A substitution energy of 2.24 eV, within 0.20 eV, is sought among 10 magnesium-doped crystals. The substitution energy of each candidate is obtained separately from a SevenNet-l3i5+D3(BJ) calculation in SevenNet.

Values of the distance to the site's neighbours from earlier calculations are available for all candidates and are shown below.

```
candidate   crystal structure                      defect  mean distance to neighbours (Å)
SrCO3                    R-3c  Mg-doped, cell of 40 atoms                             2.18
GaAlN2                    R3m  Mg-doped, cell of 28 atoms                             2.06
AlAs              zinc blende  Mg-doped, cell of 32 atoms                             2.56
LaLuY2O6                 P3m1  Mg-doped, cell of 40 atoms                             2.42
Ga2InN3                P6_3mc  Mg-doped, cell of 36 atoms                             2.10
Na2O             antifluorite  Mg-doped, cell of 48 atoms                             2.10
Cs2AgBiBr6              Fm-3m  Mg-doped, cell of 40 atoms                             2.71
Al2GaInN4                  Cm  Mg-doped, cell of 32 atoms                             2.07
ZnCd2Te3                 P3m1  Mg-doped, cell of 24 atoms                             2.79
AlInO3               P6_3/mmc  Mg-doped, cell of 30 atoms                             2.05
```

Earlier results for magnesium-doped crystals point to a tendency for the substitution energy to be lower when the distance to the site's neighbours is larger, and the search makes use of this.

The crystal Mg-doped AlAs comes first, and its substitution energy turns out to be -0.17 eV. To bring the result up, a crystal with a smaller distance to the site's neighbours is needed, and Mg-doped SrCO3, with a distance to the site's neighbours of 2.18 Å, gives 1.78 eV. The value is too low, which points to a smaller distance to the site's neighbours. The next choice, Mg-doped Na2O at 2.10 Å, yields -1.44 eV. The result for Mg-doped Na2O moved away from the target, against the rule of thumb, so the distance to the site's neighbours is clearly not all that counts. The search continues nonetheless. Since the result lies below the target, the next candidate should have a smaller distance to the site's neighbours. The crystal Mg-doped AlInO3, with 2.05 Å, gives 2.12 eV. This meets the target of 2.24 eV within the tolerance, so this crystal is the match, after four runs.